We run VASP with PBE on RbAlO2 (Pna2_1) and change the biaxial strain in the (001) plane until the volume per atom lands on 15.923 Å³, within 0.040 Å³. The settings we can actually compute are -3, -2, -1 and 0 %, and that is the full list.

Our first try is at 0 %, and it comes out at 16.134 Å³.

Right now we are too high. Here the physics helps: stretching a crystal usually gives it more volume. That points us to -1 %, which gives 16.015 Å³.

A straight line through the last two runs hits the target at about -1.8 %. The nearest setting we can use is -2 %, and it gives 15.799 Å³.

Here the search runs out of settings. 15.923 Å³ sits between what -2 % and -1 % give, and those two are neighbours, but each falls outside the tolerance. The best we have is -1 % at 16.015 Å³. A straight line between their results crosses 15.923 Å³ near -1.4 %.